The question addressed here is which share of Te replaced by S gives VMo3Te8 (Pm) a density of 6.27 g/cm³, to within 0.10 g/cm³. Runs are carried out with r2SCAN+D3(BJ) in VASP. Runs may be carried out at 0, 37.5, 50, 75 and 100 %, and at no other settings.

Starting at 100 % yields 4.64 g/cm³. Next is 75 %, which gives 5.48 g/cm³. It was chosen because the first run, at an extreme of the range, gave a value below the target, so only one side of the range was left to search. The last two points, joined by a straight line, meet the target at around 51 %. Taking the nearest available setting, 50 %, the result is 6.33 g/cm³. The search therefore stops at 50 %, where the value of 6.33 g/cm³ meets the target of 6.27 g/cm³. In all, three runs were needed.